At what share of Sr replaced by Ba does the in-plane Young's modulus of SrIF (single layer) come to 32.8 N/m (within 0.6 N/m)? To find out, we ran MACE-MPA-0 calculations in MACE. Only a fixed set of settings is available for runs, namely 0, 25, 50, 75 and 100 %.

Our first run is at 50 %, with a result of 34.1 N/m. That is too high, and from one run we cannot tell which way to go, so the second run is at 100 %. It gives 30.3 N/m.

A straight line through the last two runs reaches the target at about 67 %. The nearest available setting is 75 %, which gives 32.6 N/m. This falls inside the tolerance, so the search is finished.